### Target minimum direct gap of LaTaN2O (Fmmm): scan over strain along [010] under uniaxial stress

This search looked for the strain along [010] under uniaxial stress at which LaTaN2O (Fmmm) had a minimum direct gap of 0.739 eV, within 0.004 eV. All runs used PBEsol in VASP. Runs were limited to -2, -1, 0, +1 and +2 %, and the answer was sought among these settings only.

A first run was made at -1 %. It gave 0.800 eV.

Because the value was too high and one run could not tell the direction, the next run was placed at -2 %. It gave 0.825 eV.

The last two runs, joined by a straight line, pointed to about +1.4 %. The next run was therefore made at +1 %, the nearest available setting, and gave 0.761 eV.

Drawing a straight line through the last two results gave about +2.0 % for the target. The run at +2 %, the nearest possible setting, gave 0.739 eV.

This met the requirement, and no further runs were made.